**Which of the crystals of four elements has the minimum direct gap we need**

Which of these 12 crystals of four elements has a minimum direct gap of 2.0 eV, to within 0.1 eV? We work through them one at a time with r2SCAN+SOC in VASP. Before these calculations, all structures had been relaxed with PBE.

Below is the mean atomic mass of each candidate, known before the search starts.

| candidate | mean atomic mass (u) |
|---|---|
| NaPSeS (R3m) | 41 |
| NaBiSeS (R3m) | 86 |
| Sn5Te2SeS2 (I4mm) | 99 |
| HfSi4GeN8 (I-4) | 34 |
| GaInCdO4 (R3m) | 52 |
| Rb2Mg2BiSb (P4mm) | 92 |
| K2Mg2BiSb (P4mm) | 76 |
| MgPbSeS (R3m) | 86 |
| NaAsSeS (R3m) | 52 |
| Cs2Mg2BiSb (P4mm) | 108 |
| Ba3ZrSn2O9 (P4/mmm) | 59 |
| Si4GePbN8 (I-4) | 36 |

A useful guide for crystals of four elements: in earlier results, a higher mean atomic mass mostly came with a smaller minimum direct gap. We choose candidates with this in mind.

We start with NaBiSeS, which gives 1.3 eV. The result is below the target. We move to a lower mean atomic mass and pick Ba3ZrSn2O9 (59 u), which gives 2.1 eV. This is within the tolerance, so the search ends with this crystal after two runs.